For TaNb3B4 (Pm-3m), we look for the strain along [110] under uniaxial stress at which the volume per atom equals 12.22 Å³ within a tolerance of 0.01 Å³. The answer is found by running PET-MAD-S 1.6 calculations in UPET at several settings. The settings available for runs are -1.6, -0.8, 0, +0.8 and +1.6 %, and each run uses exactly one of them.

Starting at 0 %, the value obtained is 12.30 Å³.

The result up to here was too high. Given that stretching a crystal usually gives it more volume, the appropriate next setting was -0.8 %, and it gave 12.26 Å³.

A straight line through the last two runs reaches the target at about -1.60 %. The nearest available setting is -1.6 %, and the run there gives 12.22 Å³.

The result falls within the tolerance around the target 12.22 Å³, which ended the search after three runs.